## A search among crystals of space group P2/m for a given effective hole mass

The study searches 8 crystals of space group P2/m for one with an effective hole mass of 1.4 mₑ, within 0.1 mₑ. We compute the effective hole mass for one candidate after another, using PBE in VASP. The following table collects the band gap of the candidates, taken from earlier calculations.

| candidate | band gap (eV) |
|---|---|
| HfSn3O8 | 1.34 |
| CsRbCdSnI6 | 0.85 |
| ScInO3 | 1.40 |
| ZrSi3O8 | 1.31 |
| ScAlIn2N4 | 0.75 |
| HfSi3O8 | 1.82 |
| Si5Ge | 0.54 |
| TiSi3O8 | 1.18 |

The choice follows a trend in earlier results for crystals of space group P2/m: a larger band gap usually comes with a larger effective hole mass.

1. Our first calculation, on Si5Ge, returns 0.2 mₑ.
2. Too low. The next candidate, HfSi3O8, has a larger band gap (1.82 eV) and yields 1.7 mₑ.
3. A linear estimate from the last two results suggests a band gap of about 1.56 eV. Among those left, ScInO3 is nearest, at 1.40 eV. Its result is 0.6 mₑ.

The search rule, applied to the results so far, puts the band gap of the wanted crystal between 1.40 eV and 1.82 eV. No remaining candidate has a band gap in that window, so the screening stops here. The nearest value comes from HfSi3O8, with 1.7 mₑ.